The aim is to identify one of 11 crystals that contain aluminium with a minimum direct gap of 1.1 eV, accurate to 0.2 eV, and G0W0@PBEsol calculations in VASP are carried out candidate by candidate. The geometries entering these calculations stem from an earlier relaxation with PBEsol. The mean atomic mass of every candidate is already known and is listed in the following table.

```
candidate,mean atomic mass (u)
AlGa2As3 (I-4m2),65.20
VAlO4 (I4_1/a),23.65
AlGa3P4 (P-4m2),45.01
LiMgAlF6 (P312),19.14
Y2AlGaO6 (P-6m2),37.05
Al2SbAs (P-4m2),62.66
GaAlN2 (R-3m),31.18
AlGaO3 (R32),28.94
Al2GaInSe6 (R3),71.23
AlInCu2O4 (P2/m),41.61
ScAlInN3 (I4mm),38.13
```

Earlier results for crystals that contain aluminium point to a common trend: where the mean atomic mass is higher, the minimum direct gap is mostly smaller. This relation guided the choice of candidates.

Calculated first, LiMgAlF6 has a minimum direct gap of 12.3 eV. The value lies above the target, which points to a candidate whose mean atomic mass is higher. For AlGa2As3, with 65.20 u, the result is 1.7 eV. Joining the last two results by a straight line suggests a mean atomic mass near 67.81 u. The nearest remaining candidate is Al2GaInSe6, with 71.23 u, for which the result is 1.0 eV. This crystal is therefore the one that was sought, and the search ended there.